## Strain along [110] under uniaxial stress as a control on the band gap of SiO2 (I-42d)

At which strain along [110] under uniaxial stress does the band gap of SiO2 (I-42d) reach 7.55 eV, within 0.01 eV? We answer this with HSE06 calculations in VASP. Only the settings 0, +1, +2 and +3 % are available for runs.

We start at 0 % and obtain 7.59 eV. The first result, taken at an end of the range, was too high. This leaves only one direction open. Running with +1 % gives 7.54 eV. This meets the target of 7.55 eV within the tolerance, and the search stops.